# Screening crystals that contain barium by formation energy

Our task is to find, among 11 crystals that contain barium, a crystal with a formation energy of -1.62 eV/atom, within 0.08 eV/atom. Each candidate gets its own PBE+D3(BJ) calculation in GPAW. From earlier calculations we already have the volume per atom of each candidate, and we put them in a table.

```
candidate   structure  volume per atom (Å³)
Ba2GaAuF8        P4mm                 16.45
Ba2SnPbF8        P4mm                 17.80
Ba2InAuCl8       P4mm                 28.88
BaLiBi          P-62m                 32.52
BaAgTeF        P4/nmm                 24.46
Ba2GaAuCl8       P4mm                 27.15
BaCl2        fluorite                 32.48
Ba2GaAuBr8       P4mm                 32.01
BaZrTe6          Amm2                 30.20
BaCl2            Pnma                 29.14
Ba3PbO          Pm-3m                 32.74
```

Here the volume per atom helps us. For crystals that contain barium, earlier results show that a larger volume per atom mostly means a higher formation energy, so we pick candidates accordingly.

1. First up is BaAgTeF. It comes out at -1.98 eV/atom.
2. Too low. We move to a larger volume per atom and take Ba2GaAuCl8, whose volume per atom is 27.15 Å³. It gives -1.62 eV/atom.

That is the one we want, so we stop the search after two runs.